The question is which of 13 crystals that contain cadmium has an elastic constant C13 of 46.00 GPa to within 3.00 GPa. The elastic constant C13 is obtained candidate by candidate from PBEsol calculations in VASP.

For reference, the table lists the mean nearest-neighbour distance of each candidate, taken from earlier calculations.

```json
[
  {"candidate": "ZnCd2Te3", "structure": "P3m1", "mean nearest-neighbour distance (Å)": 2.7196},
  {"candidate": "YInCd2O5", "structure": "P6_3/mmc", "mean nearest-neighbour distance (Å)": 2.1654},
  {"candidate": "Cd5HgSe3S3", "structure": "P3m1", "mean nearest-neighbour distance (Å)": 2.5715},
  {"candidate": "SrCd2Si2", "structure": "I4/mmm", "mean nearest-neighbour distance (Å)": 2.7104},
  {"candidate": "CdSnO2", "structure": "I4mm", "mean nearest-neighbour distance (Å)": 2.1667},
  {"candidate": "Cd5Te2SeS2", "structure": "R3m", "mean nearest-neighbour distance (Å)": 2.6235},
  {"candidate": "CdHgS2", "structure": "P4/mmm", "mean nearest-neighbour distance (Å)": 2.7177},
  {"candidate": "CdS", "structure": "wurtzite", "mean nearest-neighbour distance (Å)": 2.5247},
  {"candidate": "Ga3InCd2O8", "structure": "R-3m", "mean nearest-neighbour distance (Å)": 2.0463},
  {"candidate": "Mg3Cd3Se5S", "structure": "P3m1", "mean nearest-neighbour distance (Å)": 2.5623},
  {"candidate": "In2CdSe4", "structure": "I-4", "mean nearest-neighbour distance (Å)": 2.6099},
  {"candidate": "MgCdO2", "structure": "P-4m2", "mean nearest-neighbour distance (Å)": 2.0376},
  {"candidate": "ZnCdSi2O6", "structure": "R3", "mean nearest-neighbour distance (Å)": 1.8421}
]
```

Earlier results for crystals that contain cadmium show that those with a larger mean nearest-neighbour distance mostly have a lower elastic constant C13, and we use this to guide the choice of the next candidate. The first candidate is ZnCdSi2O6, whose elastic constant C13 comes out at 55.14 GPa. Since the result is above the target, we turn to a crystal with a larger mean nearest-neighbour distance, namely MgCdO2 (2.0376 Å). It gives 103.93 GPa. This goes against the rule of thumb, since MgCdO2 lands further from the target. Other things than the mean nearest-neighbour distance matter too, and the search carries on. Since the result is above the target, we turn to a crystal with a larger mean nearest-neighbour distance, namely Cd5Te2SeS2 (2.6235 Å). It gives 35.03 GPa. Drawing a straight line through the last two results, we expect the target near a mean nearest-neighbour distance of 2.5302 Å. The closest remaining candidate is CdS (2.5247 Å), which yields 45.39 GPa. This is the crystal we were looking for, so the search ends here after four runs.